Aim: find the thickness of a film with (11-20) faces at which Ag (R-3m) has a mean nearest-neighbour distance of 2.7689 Å, within 0.0020 Å, using EAM in LAMMPS. The only available settings are 4.3, 5.7, 7.1 and 8.6 Å.

At 8.6 Å, the first run gives 2.8090 Å.

Because the first run already sits at the end of the available range and its result is too high, the search continues on the one remaining side with 5.7 Å, which yields 2.7931 Å.

Right direction, not far enough. Next is 4.3 Å, which gives 2.7687 Å.

The result is within tolerance, which ends the search after three runs.

Below are all runs from this page, in the order they were made.

```
thickness (Å)  mean nearest-neighbour distance (Å)
8.6                                         2.8090
5.7                                         2.7931
4.3                                         2.7687
```